### A screen of crystals of space group Pmm2 that contain arsenic by maximum zone-centre phonon frequency without LO shift

The question addressed here is which of 12 crystals of space group Pmm2 that contain arsenic reaches a maximum zone-centre phonon frequency without LO shift of 641.1 cm⁻¹, allowing a deviation of 30.0 cm⁻¹. Candidates were calculated singly with GFN1-xTB in tblite. The following table lists the mean nearest-neighbour distance of each candidate, taken from earlier calculations.

| candidate | mean nearest-neighbour distance (Å) |
|---|---|
| Al4AsP3 | 2.391 |
| Al8As7P | 2.402 |
| Ga4As3P | 2.471 |
| Al6AsP5 | 2.394 |
| B8AsPN6 | 1.533 |
| Al3In3AsP5 | 2.430 |
| GaB3AsN3 | 1.580 |
| Al3GaSbAs3 | 2.441 |
| Al3BAs2P2 | 2.285 |
| Ga4SbAsP2 | 2.479 |
| Al5InAs4P2 | 2.409 |
| In4As3P | 2.606 |

The selection is guided by earlier results for crystals of space group Pmm2 that contain arsenic: in these, a larger mean nearest-neighbour distance mostly goes with a lower maximum zone-centre phonon frequency without LO shift.

1. A first calculation on Al5InAs4P2 yields 403.9 cm⁻¹.
2. The next candidate is Al3BAs2P2, selected for its smaller mean nearest-neighbour distance of 2.285 Å, since the previous value was too low. Its result is 563.9 cm⁻¹.
3. As the result falls short of the target, the search moves to a smaller mean nearest-neighbour distance. The next candidate, GaB3AsN3 (1.580 Å), yields 1165.7 cm⁻¹.

The search ends here without a match. Going by the results so far and the rule that guided the search, the wanted crystal should have a mean nearest-neighbour distance between 1.580 Å and 2.285 Å, but none of the untried candidates falls in that range. The closest result was that of Al3BAs2P2, at 563.9 cm⁻¹.